### Search over share of Sr replaced by Ca for a target lattice parameter a in SrO (rock salt)

Using TPSS in VASP 6.6.1, the share of Sr replaced by Ca is varied until the lattice parameter a of SrO (rock salt) lies within 0.02 Å of 5.01 Å. The available settings were limited to 0, 25, 50, 75 and 100 %.

A first run is made at 75 % and gives 4.92 Å. The result lies below the target. To find out which way to move, the next run is made at 100 %, which gives 4.81 Å.

From a linear estimate through the last two runs, the target lies near 55 %, so the next run is at 50 %, the closest setting available. It gives 5.02 Å. Here the target of 5.01 Å is met within the tolerance, after three runs in total.